We want to find, among 12 crystals of space group P-6m2, one with an elastic constant C33 of 243.91 GPa give or take 20.00 GPa. Each candidate is calculated in turn using SevenNet with SevenNet-0.

For reference, the candidates and their mean nearest-neighbour distances from earlier calculations are:

| candidate | mean nearest-neighbour distance (Å) |
|---|---|
| NaLiHg | 3.05 |
| ZrVN2 | 2.16 |
| FeCo9 | 2.45 |
| AlGaIn2Se6 | 2.60 |
| Sc2AgGeN4 | 2.05 |
| TiV2CN2 | 2.11 |
| Ta3V2N5 | 2.17 |
| ZrHf3N4 | 2.27 |
| Sc4AgPb | 2.96 |
| NbMoSiC | 2.30 |
| LaZnGa | 2.85 |
| AlGaIn2S6 | 2.46 |

For crystals of space group P-6m2, earlier calculations suggest that as mean nearest-neighbour distance rises, elastic constant C33 tends to fall. The choice of the next candidate follows this trend.

We start with TiV2CN2, which gives 525.75 GPa. We need to come down, so we try AlGaIn2Se6, whose mean nearest-neighbour distance of 2.60 Å is larger. The calculation gives 77.37 GPa. From the last two results, a linear estimate gives a mean nearest-neighbour distance of about 2.42 Å. FeCo9, at 2.45 Å, is the closest remaining candidate, and the calculation gives 305.13 GPa. A straight line through the last two results puts the target at a mean nearest-neighbour distance of about 2.49 Å. Of the candidates left, AlGaIn2S6 comes nearest with 2.46 Å, and it gives 108.06 GPa. Summary of the search: the results so far, together with the rule that steered it, place the wanted mean nearest-neighbour distance between 2.45 Å and 2.46 Å. None of the candidates left untried falls within those bounds, so the search ends with no match. The closest value came from FeCo9, at 305.13 GPa.